In this example we ask which of 13 crystals that contain gold has a product of resistivity and mean free path of 8.8 ×10⁻¹⁶ Ω m², within 0.2 ×10⁻¹⁶ Ω m². The product of resistivity and mean free path is calculated for one candidate at a time, using r2SCAN in the unnamed plane-wave code. Before we begin, it is helpful to see the volume per atom of each candidate. The values in the table come from earlier calculations.

| candidate | volume per atom (Å³) |
|---|---|
| BaAu2 (P6/mmm) | 28.401 |
| AuPdSnSb (P3m1) | 21.776 |
| InCu4Au (F-43m) | 14.027 |
| InNiAu2 (P4/mmm) | 16.430 |
| Al2CoAu (Heusler) | 13.612 |
| AuPd3 (Cu3Au type) | 15.549 |
| Au5Pd (R32) | 17.091 |
| CuAu3 (Cmmm) | 16.242 |
| AgAuSn2 (P-3m1) | 23.180 |
| Au3Pt (I4/mmm) | 16.915 |
| InAu3 (Pmm2) | 18.712 |
| ZnAu (CsCl type) | 15.610 |
| InAuSn (half-Heusler) | 24.335 |

Within crystals that contain gold, earlier results show that the product of resistivity and mean free path is mostly larger when the volume per atom is larger. This observation guides the choice that follows.

Our starting candidate is InNiAu2, whose product of resistivity and mean free path is found to be 9.3 ×10⁻¹⁶ Ω m². The result lies above the target. We therefore turn to ZnAu, which has a smaller volume per atom of 15.610 Å³, and obtain 8.3 ×10⁻¹⁶ Ω m². The result lies below the target. We therefore turn to CuAu3, which has a larger volume per atom of 16.242 Å³, and obtain 8.9 ×10⁻¹⁶ Ω m². Since the value lies within the tolerance, this is the crystal we set out to find. In total the search required three runs.